Using PBEsol in GPAW, we look for the share of Zn replaced by Mn at which Zn2SeS (P-4m2) reaches a gap between filled and empty levels of 1.24 eV, allowing a deviation of 0.03 eV. It is worth keeping in mind that the runs are limited to a fixed set of settings, namely 0, 6.25, 12.5 and 25 %.

At 25 %, the starting point, the result is 0.93 eV. Since the first run, made at the end of the range, gave a value that was too low, every setting that could raise it lies on the same side. We take 6.25 % next and find 1.24 eV. This result is close enough to the target of 1.24 eV, and the search stops after two runs.